The question addressed here is which of 13 crystals that contain titanium reaches a bulk modulus of 248.28 GPa, allowing a deviation of 5.00 GPa. Candidates were calculated singly with PET-OMat-S in UPET. The following table lists the volume per atom of each candidate, taken from earlier calculations.

\begin{tabular}{lrr}
\hline
candidate & structure & volume per atom (Å³) \\
\hline
TiCrB & P-62m & 11.04 \\
TiNbSiC & R3m & 13.72 \\
Ba2TiSnO6 & Fm-3m & 13.90 \\
Ti3Nb2VN6 & Amm2 & 9.90 \\
TiVC2 & P4/mmm & 9.55 \\
Ti2TaNi3Ge3 & Amm2 & 14.12 \\
HfTiMo2Si4 & C2/m & 15.54 \\
Zr2Ti2VN5 & R3m & 10.46 \\
TiNi4W & F-43m & 12.34 \\
TiNbO4 & I4\_1md & 11.55 \\
Ti3MoSi4 & Pmmm & 14.64 \\
Zr2Ti2CN3 & R3m & 11.10 \\
Ti4VC5 & R-3m & 9.94 \\
\hline
\end{tabular}

For crystals that contain titanium, earlier results indicate that the bulk modulus is mostly lower where the volume per atom is larger. The choice of candidates follows this tendency. Starting with Ba2TiSnO6, the result is 145.23 GPa. The value lies below the target. Ti3Nb2VN6, whose volume per atom is smaller at 9.90 Å³, is therefore calculated next and gives 280.21 GPa. Linear estimate from the last two results: a volume per atom of about 10.85 Å³. The closest remaining candidate is TiCrB, at 11.04 Å³. It gives 203.23 GPa. Linear estimate from the last two points: target at a volume per atom of about 10.37 Å³. Closest remaining candidate: Zr2Ti2VN5, at 10.46 Å³. Result: 248.61 GPa. Since the value is within the tolerance, this crystal is identified as the one sought, and no further candidates need to be examined.